Target: a volume per atom of 8.66 Å³ within 0.80 Å³, among 14 crystals of space group I4/mcm. Each candidate is calculated in turn with PBE in VASP. Known mean atomic mass of each candidate:

```
candidate,mean atomic mass (u)
Rb4BaSe3,89.51
Li2Hg,71.49
As2F,56.28
LiAuS2,67.01
GeSn2,103.35
GeBiH3,56.93
Zn2SnN2,55.50
AlIn2,85.54
LiTiH3,11.57
TaN2,69.65
SrTiO3,36.70
NaSb2,88.84
SiP2,30.01
LuHfO2,96.36
```

For crystals of space group I4/mcm, earlier results link a higher mean atomic mass mostly to a larger volume per atom. The choice of candidates follows this.

Starting with SiP2: volume per atom 15.05 Å³. The result is too high, which points to a lower mean atomic mass. The next candidate is therefore LiTiH3, with a mean atomic mass of 11.57 u, and it gives 8.81 Å³. Match found after two runs: this crystal meets 8.66 Å³ within tolerance.